### Selection of a crystal with a given change in volume per atom from a set of indium-doped crystals

Calculations with HSE06 in the unnamed plane-wave code are used to find, among 11 indium-doped crystals, a crystal whose change in volume per atom equals 1.259 % to within 0.200 %. Only one candidate is calculated at a time.

The candidates are listed below together with their distance to the site's neighbours, taken from earlier calculations.

```
candidate	crystal structure	defect	mean distance to neighbours (Å)
GaCd2AgTe4	I-42m	In-doped, cell of 32 atoms	2.7952
Al4C3	R-3m	In-doped, cell of 63 atoms	2.0602
PtSi	Pnma	In-doped, cell of 32 atoms	2.7721
ScVO4	I4_1/a	In-doped, cell of 24 atoms	2.0832
CaNiGe	P4/nmm	In-doped, cell of 24 atoms	2.6898
AgAu3	I4/mmm	In-doped, cell of 32 atoms	2.9389
YAl3B4O12	R32	In-doped, cell of 40 atoms	1.9523
LiTaO3	R3c	In-doped, cell of 40 atoms	2.1143
Ti3AlC	Pm-3m	In-doped, cell of 35 atoms	2.9914
Zn3Cd2Se4S	R3m	In-doped, cell of 40 atoms	2.5943
Al3Cu2	P-3m1	In-doped, cell of 30 atoms	2.6149
```

Candidates were chosen with reference to earlier results for indium-doped crystals, which show that a larger distance to the site's neighbours mostly goes with a smaller change in volume per atom.

A first calculation is performed for In-doped CaNiGe and yields a change in volume per atom of 2.522 %.

Since the value is too high, the search moves to a larger distance to the site's neighbours. For In-doped AgAu3, with 2.9389 Å, 0.641 % is obtained.

Assuming a linear relation between the last two points, the target corresponds to a distance to the site's neighbours of roughly 2.8571 Å. Among the candidates left, In-doped GaCd2AgTe4 is closest at 2.7952 Å, and it yields 1.254 %.

This crystal is thus the one sought, and no further candidates were calculated. In total, three runs were made.